A target minimum direct gap and where to find it among crystals of space group P-43m

Which of these 11 crystals of space group P-43m has a minimum direct gap of 2.091 eV, within 0.100 eV? The minimum direct gap is calculated for one candidate at a time with PBEsol in the unnamed plane-wave code.

The table below gives the mean atomic mass of each candidate, which is known beforehand.

| candidate | mean atomic mass (u) |
|---|---|
| Hf3TiO8 | 59.28 |
| Li3NbS4 | 30.25 |
| ScIn3N4 | 55.68 |
| AlIn3As4 | 83.89 |
| Lu3YNi4Sb4 | 111.30 |
| ScAl3N4 | 22.74 |
| AlB3P4 | 22.91 |
| AlGa3P4 | 45.01 |
| ScB3N4 | 16.68 |
| ZrSn3C4 | 61.92 |
| ScGa3N4 | 38.77 |

Earlier results for crystals of space group P-43m show that those with a higher mean atomic mass mostly have a smaller minimum direct gap. We use this to choose the next candidate.

The search opens with Lu3YNi4Sb4, whose minimum direct gap is 0.236 eV.

The last result sits below the target. Next comes ZrSn3C4, with its lower mean atomic mass of 61.92 u, and it gives 2.115 eV.

That matches 2.091 eV within the tolerance, so this is our crystal.